Calculations with PBEsol in Quantum ESPRESSO are run on 11 crystals that contain calcium in turn. The aim is a maximum zone-centre phonon frequency without LO shift of 407.41 cm⁻¹. The tolerance is 40.00 cm⁻¹.

Each candidate has a volume per atom from earlier calculations. These values are collected in the following table.

\begin{tabular}{lrr}
\hline
candidate & structure & volume per atom (Å³) \\
\hline
CaCdC2O6 & R-3 & 11.8 \\
SrCaPBr & P4/mmm & 27.4 \\
CaAu2Si2 & I4/mmm & 18.5 \\
CaHCl & P6\_3/mmc & 16.3 \\
CaMgTe2 & P3m1 & 38.1 \\
SrCa2F6 & P-3m1 & 14.1 \\
Ca2Sc2As2C & P-6m2 & 22.6 \\
CaSiO3 & R-3c & 13.6 \\
Ca5Se4S & Immm & 24.7 \\
Ca2TiSnO6 & Fm-3m & 12.2 \\
CaSO4 & Cmcm & 12.6 \\
\hline
\end{tabular}

The choice of candidates is guided by earlier results for crystals that contain calcium. In these, the maximum zone-centre phonon frequency without LO shift is mostly lower when the volume per atom is larger. CaSiO3 is calculated first. It gives 1072.31 cm⁻¹. The value exceeds the target. A crystal with a larger volume per atom is chosen next: SrCaPBr, at 27.4 Å³. It gives 211.04 cm⁻¹. The linear estimate through the last two points is a volume per atom of about 24.3 Å³. No remaining candidate matches it exactly. Ca5Se4S is nearest, at 24.7 Å³, and gives 264.72 cm⁻¹. The last two results define a straight line in volume per atom. This line meets the target near 17.5 Å³. CaAu2Si2 is nearest to that, at 18.5 Å³, and gives 450.96 cm⁻¹. A linear estimate from the last two results points to a volume per atom of about 19.9 Å³. The closest remaining candidate is Ca2Sc2As2C, with 22.6 Å³. Its result is 385.34 cm⁻¹. The target of 407.41 cm⁻¹ is met by this crystal. The search stops after five runs.